The aim is to find, among 12 crystals that contain zirconium, one with a density of 6.07 g/cm³ to within 0.10 g/cm³. Each candidate is calculated in turn with PBE in Quantum ESPRESSO 7.5.

For every candidate, the mean atomic mass is known beforehand and given below.

```
candidate          mean atomic mass (u)
ZrCS (C2/m)                        45.1
ZrHfTi2S8 (Pm)                     51.8
ZrHfSi2S2 (Imma)                   65.0
ZrTiO2 (P-6)                       42.8
Zr2RuN3 (P-3m1)                    54.3
Lu4ZrSe4O4 (C2/m)                  90.1
ZrHfC2 (P-6m2)                     73.4
BaSrZr2O6 (Cmcm)                   50.3
ZrGe3O8 (Amm2)                     36.4
ZrTi7N4 (Amm2)                     40.2
ZrSi (Cmmm)                        59.7
Zr3AlN (Cmcm)                      62.9
```

For crystals that contain zirconium, earlier results link a higher mean atomic mass to a higher density in most cases. Candidates are picked with this in mind.

We begin with ZrHfC2, which gives 9.54 g/cm³. Since the value is above the target, we turn to ZrGe3O8, with a lower mean atomic mass of 36.4 u. It returns 5.36 g/cm³. From the last two results, a linear estimate points to a mean atomic mass of roughly 42.7 u. Among those left, ZrTiO2 is closest with 42.8 u. It returns 6.03 g/cm³. That meets the target of 6.07 g/cm³ within the tolerance. The search ends here, after three runs.